We look for a crystal among 10 crystals of space group P-6m2 whose elastic constant C44 is 47 GPa, to within 7 GPa. Each candidate is calculated separately with PBEsol, using the unnamed plane-wave code. For each candidate, the mean nearest-neighbour distance is known from previous calculations, as listed here.

| candidate | mean nearest-neighbour distance (Å) |
|---|---|
| RbSr2AsBr2 | 3.210 |
| Lu2GaInO6 | 2.049 |
| Au2PdPt | 2.787 |
| HfNb3N4 | 2.196 |
| Nb4WC2N3 | 2.206 |
| InAg2Au | 2.870 |
| VRuGe | 2.520 |
| ScAlBi2O6 | 2.044 |
| TaW2C3 | 2.193 |
| Cu3Ag3Sn2 | 2.769 |

Previous results for crystals of space group P-6m2 suggest a rule we can use here: a larger mean nearest-neighbour distance mostly comes with a lower elastic constant C44. We pick candidates accordingly.

1. The first candidate is RbSr2AsBr2. Its elastic constant C44 comes out as 13 GPa.
2. We are below the target and go to a smaller mean nearest-neighbour distance: the calculation for InAg2Au, with a mean nearest-neighbour distance of 2.870 Å, yields 33 GPa.
3. From a linear estimate through the two most recent results, the target should lie at a mean nearest-neighbour distance of about 2.632 Å. The next candidate is VRuGe, with 2.520 Å, and it gives 43 GPa.

Hence this crystal is the one we set out to find, and the search ends.